Which of 13 crystals of four elements has a Young's modulus of 182.2 GPa, within 5.0 GPa? Candidates were calculated one after another with PBE in VASP.

As a starting point, the following table gives the formation energy of each candidate from earlier calculations.

| candidate | formation energy (eV/atom) |
|---|---|
| CsK3I2Br2 (I4/mmm) | −1.69 |
| MgScGaO4 (R3m) | −2.69 |
| Li2NbAsO6 (R3) | −2.04 |
| LaScAl2O6 (P-3m1) | −3.11 |
| Zn2HgTe2Se (I-4m2) | −0.40 |
| BaNbAsO6 (P312) | −2.29 |
| Zn4CdTeS4 (R3m) | −0.65 |
| VCu3SeS3 (R3m) | −0.59 |
| Zn3Sn2PbP6 (P-4m2) | −0.13 |
| MgZnCd2O4 (P3m1) | −1.48 |
| Al3InSb2P2 (Pmm2) | −0.26 |
| AlInSbP (Pm) | −0.20 |
| Zr2HfSnO8 (P-42m) | −2.97 |

Earlier results for crystals of four elements show that those with a higher formation energy mostly have a lower Young's modulus, and this trend guided the choice of candidates.

With CsK3I2Br2 as the first candidate, the Young's modulus is 14.1 GPa. Being too low, the value calls for a lower formation energy. For LaScAl2O6, with −3.11 eV/atom, the result is 178.7 GPa. Since its value matches the target of 182.2 GPa within the tolerance, this crystal is the one that was looked for.